Using WC in ABINIT, we look for the strain along [111] under uniaxial stress at which the minimum direct gap of Si (diamond) equals 2.32 eV to within 0.02 eV. Keep in mind that calculations are available only at -3, -2, -1 and 0 %, so the answer has to be one of these settings.

At 0 %, the first calculation yields 2.55 eV. Result of the first run, at an extreme setting: too high. Settings on one side are therefore excluded, and -1 % is run next. It gives 2.43 eV. A straight line through the last two runs reaches the target at about -1.9 %. The nearest available setting is -2 %, which gives 2.31 eV. The target is met within the tolerance, and the search is complete.

The table below lists all runs described above, in the order in which they were made.

| strain (%) | minimum direct gap (eV) |
|---|---|
| 0 | 2.55 |
| -1 | 2.43 |
| -2 | 2.31 |